### Share of Al replaced by In required for a given volume per atom of AlN (rock salt)

Target: a volume per atom of 11.9 Å³ for AlN (rock salt), within 0.2 Å³. Variable: share of Al replaced by In. Method: PBE+D3 in VASP. Only the settings 0, 25, 50, 75 and 100 % are accessible to the calculations.

At 25 %, the first calculation yields 9.7 Å³. Since the value is too low and its dependence on the setting is not yet known, a second run is made at 50 %. It gives 10.8 Å³. Fitting a straight line to the last two results puts the target near 75 %. The run is made at 75 %, the nearest available setting, and gives 11.9 Å³. This meets the target of 11.9 Å³ within the tolerance, and the search is complete after three runs.